Screening tantalum-doped crystals that contain oxygen for a target maximum gap near the Fermi level

This search covers 11 tantalum-doped crystals that contain oxygen. The target is a maximum gap near the Fermi level of 2.06 eV, within 0.10 eV. PBEsol calculations in Quantum ESPRESSO are run for one candidate at a time.

The candidates and their changes in volume per atom, known from earlier calculations, are shown in the table below.

```
candidate  crystal structure                                                             defect  change in volume (%)
HfO2                P4_2/nmc                                         Ta-doped, cell of 24 atoms                 −0.59
SrTiO3      cubic perovskite                                         Ta-doped, cell of 40 atoms                  1.43
TiSnPb2O6               P4mm                                         Ta-doped, cell of 40 atoms                  0.37
Zr2HfTiO8                I-4                                         Ta-doped, cell of 48 atoms                  0.27
ZrHf2TiO8              P-42m                                         Ta-doped, cell of 24 atoms                 −0.65
WMoO6                   Cmcm                                         Ta-doped, cell of 32 atoms                  0.72
MgMoO4                  P2/c                                         Ta-doped, cell of 24 atoms                  1.35
LiNbO3                   R3c                                         Ta-doped, cell of 40 atoms                 −0.01
Li2ZrMoO6                 R3                                         Ta-doped, cell of 40 atoms                  0.49
WO3                   P4/nmm  Ta-doped, −1% biaxial strain in the (001) plane, cell of 32 atoms                  0.25
Sr2HfTiO6               I4/m                                         Ta-doped, cell of 40 atoms                 −0.41
```

For tantalum-doped crystals that contain oxygen, earlier results link the change in volume per atom and the maximum gap near the Fermi level. Where the change in volume per atom is larger, the maximum gap near the Fermi level is mostly smaller. This guides the selection. Candidate one is Ta-doped MgMoO4. Its calculated maximum gap near the Fermi level is 2.60 eV. The result exceeds the target. So we choose Ta-doped SrTiO3, whose change in volume per atom is larger at 1.43 %. Its result is 2.01 eV. This is the crystal that was looked for. No further candidates need to be checked.